**Matching a required volume per atom of MgReBiSb (I4/mmm) through the pressure**

The aim of this part was to find the pressure at which the volume per atom of MgReBiSb (I4/mmm) reached 21.6 Å³, within 0.1 Å³. To answer this, calculations were run with PET-OMAD-S in UPET 0.3.1. We were able to run the calculations at 0, 1, 2 and 3 GPa and at no other settings.

I started at 0 GPa, which gave 21.9 Å³. At this point the value was too high. From physics, pressure lowers the volume per atom. Following this, 2 GPa was run next and gave 21.3 Å³. A linear estimate from the last two runs put the target at about 1.0 GPa. The closest setting available was 1 GPa, and the run there gave 21.6 Å³. This result was close enough to the target of 21.6 Å³, and the search was stopped after three runs.